At which pressure does the lattice parameter b of CaTi2PbSO5 (Amm2) reach 8.63 Å, within 0.02 Å? I answer this with PET-OMat-S calculations in UPET. Available settings: 0, 2.5, 5 and 10 GPa. Calculations at other settings are not possible.

At 0 GPa, the result is 8.68 Å. Result so far: too high. It is known that pressure usually shortens the lattice parameters, which points to 5 GPa. That run gives 8.53 Å. The linear estimate from the last two runs is about 1.7 GPa. I run the closest setting, 2.5 GPa, and get 8.60 Å. I stop here without a hit. The target, 8.63 Å, falls between the results for the adjacent settings 0 GPa and 2.5 GPa, and neither result is close enough. I record 2.5 GPa as the closest, with 8.60 Å, and a linear estimate of about 1.6 GPa for the point where 8.63 Å would be reached.